Calculations with HSE06@PBE in GPAW are used to find the biaxial strain in the (100) plane at which Si3Ge3N8 (Pm) has a band gap of 5.003 eV, to within 0.009 eV. The crystal structures had been relaxed with PBEsol before these calculations. The choice is limited to -1.5, -1, -0.5 and 0 %, because runs were possible only at these settings.

Starting at 0 % gives a value of 4.820 eV. With the first run at the limit of the range and its value too low, only the settings on the far side were left to try. -0.5 % came next and gave 4.893 eV. Going in the same direction, the next run is at -1 %, since the last step was not large enough. The result is 4.953 eV. From a straight line through the last two runs, the target should be reached near -1.42 %. The run at -1.5 %, the nearest available setting, gives 5.006 eV. This meets the target within the tolerance, which ended the search.